Among 13 crystals of space group C2, the aim is to find one with a band gap of 3.60 eV, within 0.10 eV, by calculating the band gap with PBEsol in VASP 6.6.1 for one candidate after another. The following table gives the known mean atomic mass of each candidate.

```json
[
  {"candidate": "Al2Ag2TeSe3", "mean atomic mass (u)": 79.3},
  {"candidate": "KLiNb2O6", "mean atomic mass (u)": 32.8},
  {"candidate": "Si2Se3S", "mean atomic mass (u)": 54.2},
  {"candidate": "TiSi2GeO8", "mean atomic mass (u)": 25.4},
  {"candidate": "MgZn2Cd3S6", "mean atomic mass (u)": 57.1},
  {"candidate": "LiScAs2O7", "mean atomic mass (u)": 28.5},
  {"candidate": "Nb4P4Se3S", "mean atomic mass (u)": 63.7},
  {"candidate": "Ti4Al3Si4Ge", "mean atomic mass (u)": 38.1},
  {"candidate": "AlCuBi2P2", "mean atomic mass (u)": 95.1},
  {"candidate": "Nb2ZnCdO7", "mean atomic mass (u)": 43.2},
  {"candidate": "Fe2Cu2Te3S", "mean atomic mass (u)": 81.7},
  {"candidate": "Al8Cu3Ru", "mean atomic mass (u)": 42.3},
  {"candidate": "Y2ScIn3N6", "mean atomic mass (u)": 54.3}
]
```

For crystals of space group C2, earlier results indicate that the band gap is mostly smaller where the mean atomic mass is higher. The search uses this as a guide.

1. Calculated first, TiSi2GeO8 gives 4.43 eV.
2. That is too high, so a crystal with a higher mean atomic mass comes next: Ti4Al3Si4Ge, whose mean atomic mass is 38.1 u. It gives 0.00 eV.
3. Taking a straight line through the last two results, a mean atomic mass of about 27.8 u should meet the target. This makes LiScAs2O7, at 28.5 u, the next choice, and it gives 3.59 eV.

The crystal thus meets the target within the tolerance, and the search ended.